The task: among 11 point defects in crystals that contain nitrogen, find one whose substitution energy is 2.1 eV, within 0.2 eV. We run PBEsol in Quantum ESPRESSO for one crystal at a time. Earlier calculations give the change in volume per atom of each candidate. Here they are.

```
candidate	crystal structure	defect	change in volume (%)
Sc3ZrN4	Pm-3m	P-doped, cell of 32 atoms	3.376
Hf4N3	R3m	Ti-doped, cell of 28 atoms	-1.020
In5BP2N4	P3m1	Sn-doped, cell of 36 atoms	0.663
YGa2InN4	I-4	Pb-doped, cell of 32 atoms	0.563
Sc3In2N5	C2/m	Zn-doped, cell of 30 atoms	-1.229
Hf2Ti3N5	C2/m	O-doped, cell of 30 atoms	0.262
Al3NO3	R-3m	C-doped, cell of 28 atoms	1.362
ZrNb2CN2	Immm	Hf-doped, cell of 30 atoms	-0.216
ZrHfTiN3	P3m1	W-doped, cell of 24 atoms	0.147
AlGaIn2N4	I-4	Si-doped, cell of 32 atoms	-0.739
Ga3AlN4	P-43m	B-doped, cell of 32 atoms	-3.291
```

Earlier results give us a rule of thumb for point defects in crystals that contain nitrogen. When the change in volume per atom is larger, the substitution energy is mostly higher too. This guides which candidate we try.

1. We start with Hf-doped ZrNb2CN2. The result is -0.1 eV.
2. The result is too low. We move to a larger change in volume per atom and take C-doped Al3NO3 (1.362 %). It gives 5.1 eV.
3. Using a straight line through the last two results, we aim for a change in volume per atom near 0.452 %. The best match left is Pb-doped YGa2InN4, at 0.563 %. It gives 4.7 eV.
4. We are above the target. So we look for a smaller change in volume per atom. W-doped ZrHfTiN3, at 0.147 %, gives 3.3 eV.

After four runs, the search stops here without a match. The results so far, read together with the rule that guided the search, put the wanted change in volume per atom between -0.216 % and 0.147 %. None of the untried candidates falls in that range. The closest result was for W-doped ZrHfTiN3, at 3.3 eV.